The question considered here is at which biaxial strain in the (001) plane the volume per atom of SrTi2PbO6 (I-42m) reaches 11.83 Å³, to within 0.01 Å³. It is answered by calculations with PET-OMAD-S in UPET 0.3.1. Only the settings -1, -0.5, 0, +0.5 and +1 % are accessible to calculation.

At -1 %, the starting point, the result is 11.76 Å³.

The next run uses -0.5 % and gives 11.83 Å³. This setting was chosen because the value so far was too low, and stretching a crystal usually gives it more volume.

At -0.5 % the result, 11.83 Å³, is within the required tolerance. The search is complete after two runs.